## Matching a wanted band gap within crystals that contain lead

I looked for a crystal among 9 crystals that contain lead whose band gap is 0.55 eV to within 0.09 eV, computing one at a time with PBEsol in GPAW.

Earlier calculations give the formation energy of each candidate:

```
candidate            formation energy (eV/atom)
BaZrPb2O7 (Imma)                         -1.903
SnPb3S4 (P4/mmm)                         -0.526
CaCdPb (P-62m)                           -0.438
CaSn2PbO6 (P4mm)                         -1.825
Cs2GePbBr6 (P4/mmm)                      -1.327
ScTaPb2 (Amm2)                            0.127
HfTiPb2O6 (I4mm)                         -2.451
HfTiPb2O6 (Pmm2)                         -2.451
PbZrO3 (P4mm)                            -2.535
```

Earlier results for crystals that contain lead show that a higher formation energy mostly goes with a smaller band gap, which guides the choice here.

First candidate HfTiPb2O6 (I4mm), result 2.19 eV. Since the value is too high, the next candidate is SnPb3S4, whose formation energy is higher (-0.526 eV/atom). Result: 0.00 eV. Linear estimate: the target sits at a formation energy near -1.009 eV/atom. Of the remaining candidates, Cs2GePbBr6 (-1.327 eV/atom) is closest, giving 0.57 eV. It matches 0.55 eV, which ends the search after three runs.